Strain along [0001] under uniaxial stress as a control parameter for the volume per atom of Al3InN4 (P3m1)

Calculations at the PET-OMat-S level with UPET 0.3.1 were used to find the strain along [0001] under uniaxial stress for which the volume per atom of Al3InN4 (P3m1) equals 11.684 Å³ to within 0.010 Å³. Runs can be performed only at the settings -3.6, -2.4, -1.2 and 0 %, and no intermediate values are accessible.

The search was started at 0 %, where 11.896 Å³ was found. The value obtained so far was too high. Since stretching a crystal usually gives it more volume, the search moved to -1.2 %, which gave 11.817 Å³.

From a straight line through the two most recent points, the target is expected at about -3.2 %. The run at -3.6 %, the nearest available setting, yielded 11.678 Å³. The condition is fulfilled at -3.6 %, where 11.678 Å³ was found. In total, three runs were required.